For Al2Ga3InN6 (Cm), the aim is a lattice parameter a of 21.3561 Å within 0.2000 Å. The share of N replaced by As is varied, and each setting is calculated with PBE in VASP 6.6.1. The calculations are restricted to the following settings: 0, 33.3, 66.7, 83.3 and 100 %.

The initial setting is 83.3 %, and it gives 20.7406 Å.

The first value is too low. A run at 100 % is needed to establish the direction, and it gives 21.3439 Å.

This is within the tolerance of the target, so the search ends here.